At which strain along [1-100] under uniaxial stress does the volume per atom of Al10CoMo (R-3) reach 14.75 Å³, within 0.01 Å³? This was determined by MACE-MPA-0 calculations in MACE. Runs can be carried out at -1.5, -1, -0.5 and 0 % and at no other settings.

The value obtained at -0.5 %, the starting point, is 14.72 Å³.

The result up to this point is too low. Given that stretching a crystal usually gives it more volume, the setting 0 % is taken next, and it gives 14.75 Å³.

The tolerance is satisfied with this run, which concludes the search after two runs.